For W (bcc) I wanted the biaxial strain in the (001) plane at which the Fermi velocity reaches 8.46 ×10⁵ m/s, within 0.01 ×10⁵ m/s. I searched for it with PBE calculations in SIESTA. I took the crystal structures as relaxed with PBEsol and did not relax them again. The available settings are -3, -2, -1 and 0 %. No runs are possible between or beyond these values.

I started at -3 %, which gave 8.60 ×10⁵ m/s.

Starting from the extreme setting gave a result above the target, so there was only one direction left to go. I moved to -2 %, and the result was 8.56 ×10⁵ m/s.

Following a straight line through the last two runs leads to about +0.5 %. The nearest available setting, 0 %, gave 8.33 ×10⁵ m/s.

A linear estimate from the last two runs points to about -1.1 %. I used -1 %, the closest available setting, and it gave 8.46 ×10⁵ m/s.

Since this lies within the tolerance, no further runs were needed. The search took four runs in total.

I collect all the runs from this section in the following table, in the order in which they were made.

| strain (%) | mean Fermi velocity (×10⁵ m/s) |
|---|---|
| -3 | 8.60 |
| -2 | 8.56 |
| 0 | 8.33 |
| -1 | 8.46 |